Among 10 crystals of space group Pmma, we seek one with a density of states near the Fermi level of 0.225 states/eV per atom within 0.020 states/eV per atom. The calculations use PBE as implemented in CP2K 2026.2, one candidate at a time.

Previous calculations provide the mean nearest-neighbour distance for all candidates. The table below collects them.

```
candidate  mean nearest-neighbour distance (Å)
Si2GeSn                                 2.4855
NbWCN                                   2.1623
HfPtSi2                                 2.5732
SiSn                                    2.5842
HfNiSi2                                 2.4472
NbAg                                    2.7798
IrW                                     2.7304
ZrTiGe2                                 2.7231
TaNbP2                                  2.5394
TaNbC2                                  2.2385
```

Previous results on crystals of space group Pmma indicate that the density of states near the Fermi level is mostly higher where the mean nearest-neighbour distance is larger. The search relies on this trend. Our first candidate, HfPtSi2, yields 0.504 states/eV per atom. This exceeds the target. The next candidate has a smaller mean nearest-neighbour distance. We choose TaNbC2, with 2.2385 Å, which yields 0.378 states/eV per atom. Since the value is above the target, we try NbWCN, with a smaller mean nearest-neighbour distance of 2.1623 Å. This gives 0.239 states/eV per atom. With this result inside the tolerance, the search identifies this crystal and stops.